This section finds, by PBEsol calculations in VASP, the biaxial strain in the (010) plane at which the band gap of Zn2Cd4Te5Se (Pmm2) comes within 0.020 eV of 0.413 eV. Calculations are available only at 0, +0.8, +1.6 and +2.4 %.

The search begins at 0 % with a result of 0.634 eV. Run 1 was placed at a boundary setting and returned a value above the target. All remaining candidates lie on one side of it. The next run, at +0.8 %, returned 0.550 eV. The straight line through the previous two results meets the target at roughly +2.10 %, so the next run is at +2.4 %, the closest setting available. It gives 0.377 eV. Since the results at +0.8 % and +2.4 % bracket the target, +1.6 % is tried next and gives 0.465 eV. The target 0.413 eV lies between the results for +1.6 % and +2.4 %, which are adjacent settings. Neither is within the tolerance. Of the two, +2.4 % is closer (0.377 eV). A straight line between them gives about +2.07 % for the target.